The task is to locate the biaxial strain in the (11-20) plane for which the density of Ge (R-3) equals 5.657 g/cm³, with a tolerance of 0.010 g/cm³. All runs use PET-OMat-S in UPET. Because the runs were restricted to -2.25, -1.5, -0.75 and 0 %, intermediate settings are not considered here.

The first run, at 0 %, gives 5.565 g/cm³. It is known that stretching a crystal usually lowers its density. With the current value too low, the search therefore continues at -1.5 %, where the result is 5.684 g/cm³. The runs at -1.5 % and 0 % fall on either side of the target. A run at -0.75 %, between them, gives 5.625 g/cm³. The target 5.657 g/cm³ falls between the results for -1.5 % and -0.75 %, which are adjacent settings. Both miss the tolerance. Closest: -1.5 %, at 5.684 g/cm³. A straight line between the two results crosses the target near -1.16 %.